At which strain along [001] under uniaxial stress does the Young's modulus of B2PN (P-4m2) reach 482 GPa, within 2 GPa? We answer this with calculations using PBEsol in Quantum ESPRESSO 7.5. Runs are available at 0, +1.5, +3 and +4.5 % and at no other settings.

We start at +3 % and get 471 GPa. We are below the target, so we need a second point to see the trend. At +1.5 % we get 482 GPa. We are now close enough to the target of 482 GPa, and the search is complete after two runs.